This section determines the biaxial strain in the (001) plane at which the maximum zone-centre phonon frequency without LO shift of InCuSe2 (P-4m2) equals 208.1 cm⁻¹ to within 0.8 cm⁻¹, using r2SCAN calculations in VASP 6.6.1. Only the settings -2, -1, 0, +1 and +2 % are accessible to the calculations.

Starting at −2 %, the calculation returns 216.8 cm⁻¹.
The search began at an extreme of the available settings. The value obtained there was too high, which leaves only settings on one side. Of these, −1 % is taken next and gives 212.2 cm⁻¹.
The straight line through the two most recent results meets the target at roughly −0.1 %. At 0 %, the nearest setting that can be used, the calculation gives 207.8 cm⁻¹.
With this result inside the tolerance, the search ends.

The following table collects all runs described above, in chronological order.

```
strain (%)  max. phonon at Γ, no LO shift (cm⁻¹)
−2                                         216.8
−1                                         212.2
0                                          207.8
```